We ask at which biaxial strain in the (0001) plane the strain normal to the plane of NiAs (NiAs type) reaches 2.0 %, within 0.2 %. PBEsol calculations in VASP answer this. Calculations are available only at -2, -1, +1 and +2 %.

The first run, at −1 %, gives 1.0 %. Because a crystal that is stretched in a plane usually gets thinner across it, a result that is too low points to −2 %. That setting gives 2.1 %. The result lies within the tolerance. The search ends after two runs. Interpolated, the setting for exactly 2.0 % is about −1.91 %.